## Finding the biaxial strain in the (001) plane that gives ZnSnP2 (I-42d) a chosen mean nearest-neighbour distance

Target: a mean nearest-neighbour distance of 2.413 Å ± 0.002 Å for ZnSnP2 (I-42d). Setting varied: biaxial strain in the (001) plane. Method: r2SCAN, run in VASP. The accessible settings are limited to -2, -1, 0, +1 and +2 %.

First run: +2 %, giving 2.433 Å.

So far the value is too high, and stretching a crystal usually moves its atoms apart. Hence the next run uses 0 %. Result: 2.414 Å. With 2.414 Å, the setting 0 % meets the target of 2.413 Å.